Among 14 crystals of space group P4/mmm that contain nickel, the question is which has a shear modulus of 113 GPa, within 3 GPa. To answer it, candidates are calculated in turn with PBEsol in VASP. Earlier calculations give the volume per atom for every candidate, as listed below.

```
candidate	volume per atom (Å³)
Co2NiAg	11.974
CoNi	10.378
NiAgRu2	13.408
NiIr	12.293
NiCu2Ag	12.408
ZnNiCu2	11.437
LiNiO2	7.698
ZnNiPt2	13.360
MnCoNi6	10.646
Mn2FeNi	11.232
Ti2NiRh	13.737
NiAg	13.436
Co3Ni	10.360
Fe2Ni3Pt	11.591
```

Within crystals of space group P4/mmm that contain nickel, the shear modulus has mostly been lower where the volume per atom is larger, according to earlier results. This rule, limited to crystals of space group P4/mmm that contain nickel, steers the choice of candidates.

For MnCoNi6, the first candidate, the calculated shear modulus is 106 GPa.

That is too low, so the next candidate has a smaller volume per atom: Co3Ni, with 10.360 Å³. It gives 112 GPa.

With this result the search is complete, and this is the crystal that was looked for.